Using Quantum ESPRESSO with PBEsol, we look for the pressure at which the mean nearest-neighbour distance of Y2Ti2S3O3 (P-4m2) comes to 2.194 Å, to within 0.002 Å. Runs are possible only at 0, 2.5, 5 and 7.5 GPa.

First run: 0 GPa, giving 2.204 Å. The value so far is too high. Since pressure usually brings the atoms closer together, the next run moves to 2.5 GPa, which gives 2.193 Å. This falls within the tolerance, so the search for 2.194 Å ends with two runs. By interpolation, the setting for exactly 2.194 Å is roughly 2.27 GPa.